For RbGaCuAs2 (P-4m2), the pressure is varied until the volume per atom reaches 26.5 Å³ within 0.2 Å³. All runs use PET-MAD-S 1.6 in UPET 0.3.1. The workflow accepts 0, 2, 4, 6 and 8 GPa as settings and no others.

The initial run is made at 6 GPa and gives 23.3 Å³.

2 GPa is chosen next because the value is too low and pressure lowers the volume per atom. The calculation returns 25.1 Å³.

From the last two runs, a linear estimate places the target at about -1.1 GPa. At 0 GPa, the nearest setting available, the result is 26.5 Å³.

The target of 26.5 Å³ is met within the tolerance after three runs.